### A target ionisation energy among films with (11-20) faces

This search goes through 12 films with (11-20) faces for an ionisation energy of 5.52 eV, within 0.05 eV. r2SCAN calculations in the unnamed plane-wave code treat one candidate at a time.

From earlier calculations, the band gap is known for every candidate:

| candidate | crystal structure | film | band gap (eV) |
|---|---|---|---|
| Li2TaSbO6(11-20) | R-3 | 5.2 Å | 3.3 |
| ScZnGaO4(11-20) | R3m | 8.2 Å | 3.1 |
| Zn2Cd2HgS5(11-20) | R3m | 4.0 Å | 2.5 |
| LaAlO3(11-20) | R-3c | 5.4 Å | 4.2 |
| CdHgTeSe(11-20) | P3m1 | 4.6 Å | 2.1 |
| La2MgHfO6(11-20) | R-3 | 8.6 Å | 4.1 |
| Ga5As3P2(11-20) | R3m | 3.9 Å | 2.0 |
| CsIBr2(11-20) | R-3m | 16.1 Å | 2.1 |
| NaBiS2(11-20) | R-3m | 8.1 Å | 2.2 |
| In3P2N(11-20) | P3m1 | 3.9 Å | 1.9 |
| Ga2BSbAs2(11-20) | P3m1 | 7.8 Å | 0.9 |
| Ga4BSb2As3(11-20) | R3m | 8.0 Å | 0.8 |

In earlier results for films with (11-20) faces, band gap and ionisation energy mostly rise together. A candidate with a larger band gap is therefore expected to have a higher ionisation energy.

The first candidate is CdHgTeSe(11-20), with an ionisation energy of 5.73 eV. Too high. Next comes In3P2N(11-20), with a smaller band gap of 1.9 eV. Result: 5.65 eV. The result exceeds the target, so a crystal with a smaller band gap follows. Ga2BSbAs2(11-20), with 0.9 eV, gives 5.08 eV. The search stops here. Judging by the results and the rule that guided the search, a crystal with 5.52 eV should have a band gap from 0.9 eV to 1.9 eV. No candidate still untried has a band gap in that window. The closest was In3P2N(11-20), with 5.65 eV.